### Selection of crystals of two elements with a given elastic constant C11

The aim is to find, among 10 crystals of two elements, one with an elastic constant C11 of 294.2 GPa within 10.0 GPa. Candidates are calculated one after the other with PET-OMat-S in UPET. The table below lists the mean nearest-neighbour distance of each candidate from earlier calculations.

```
candidate,mean nearest-neighbour distance (Å)
VAg8 (I4/mmm),2.8989
NaPb (CsCl type),3.3411
Hf3Ge (Pm-3n),2.7994
Pt3Pb (Cu3Au type),2.9189
AlCu3 (Fm-3m),2.5246
InAg3 (Cu3Au type),2.9952
LiMg7 (P-6m2),3.1303
ZrHf3 (P-6m2),3.1349
NbW4 (I4/mmm),2.7632
Sc4Te3 (R-3m),2.9201
```

Among crystals of two elements, a larger mean nearest-neighbour distance has mostly gone with a lower elastic constant C11 in earlier results, and the search uses this as a guide. Starting with NbW4, the result is 447.1 GPa. Being above the target, this calls for a larger mean nearest-neighbour distance. LiMg7, at 3.1303 Å, gives 56.9 GPa. From a straight line through the two latest results, the target corresponds to a mean nearest-neighbour distance of roughly 2.9070 Å. Among the remaining crystals, VAg8 (2.8989 Å) is closest. Its result is 121.3 GPa. The value is too low, so we turn to Hf3Ge, whose mean nearest-neighbour distance is smaller at 2.7994 Å. Its result is 195.6 GPa. For the target of 294.2 GPa, the computed values and the search rule place the required mean nearest-neighbour distance between 2.7632 Å and 2.7994 Å. No remaining candidate has mean nearest-neighbour distance in this range, so the search was stopped after four runs. The nearest value obtained was 195.6 GPa, for Hf3Ge.